The task is to find which of 11 crystals of space group C2 has a mean nearest-neighbour distance of 2.3917 Å, give or take 0.0300 Å. Each candidate is calculated in turn with PET-OMat-S+D3(BJ), using UPET. We already know the mean atomic mass of all candidates. The table lists it.

```
candidate    mean atomic mass (u)
GeSnO4                       42.6
Cd2Ge2AsP3                   67.2
Al2Ga3InAs6                  69.0
AlB5As3N3                    29.0
Y2Sc2AlGaN6                  37.4
HfWO5                        63.2
AlGa2In2P5                   55.1
Cu4SiCS6                     40.6
BaTi2O5                      39.1
TiIrBr6                      89.9
Ga6Sb2AsP3                   69.1
```

The choice of candidates is guided by what earlier results show for crystals of space group C2: a higher mean atomic mass usually comes with a larger mean nearest-neighbour distance.

First in line is Cu4SiCS6, with a result of 1.9963 Å. The result is below the target. Turning to a crystal with a higher mean atomic mass, we pick Cd2Ge2AsP3 (67.2 u) and get 2.4001 Å. With this, the target of 2.3917 Å is met within the tolerance, and the search among the crystals is over.